## Which biaxial strain in the (0001) plane brings the density of Ta5Si3 (P6_3/mcm) to a set value?

We look for the biaxial strain in the (0001) plane that brings the density of Ta5Si3 (P6_3/mcm) to 13.372 g/cm³, with a tolerance of 0.040 g/cm³. Each run uses PET-OMAD-S in UPET 0.3.1. You can run the calculation only at -2, -1, 0, +1 and +2 %.

You start at 0 % and obtain 13.040 g/cm³. The current value is too low. From physics we know that stretching a crystal usually lowers its density, so -2 % is the sensible next choice. It yields 13.398 g/cm³. This lies within the tolerance, so the search stops. The interpolated setting for exactly 13.372 g/cm³ is about -1.85 %.